The share of Se replaced by S is varied until the mean nearest-neighbour distance of PbSe (rock salt) lies within 0.005 Å of 3.091 Å. The mean nearest-neighbour distance is obtained with r2SCAN in VASP. Only the settings 0, 25, 50, 75 and 100 % are available for calculation.

The search starts at 25 %, which gives 3.067 Å. Too low a value results. A second run at 50 % is made to find the direction and gives 3.042 Å. From a straight line through the last two results, the target lies at about 1 %. The next run is at 0 % and gives 3.091 Å. This is within the tolerance. The search is complete.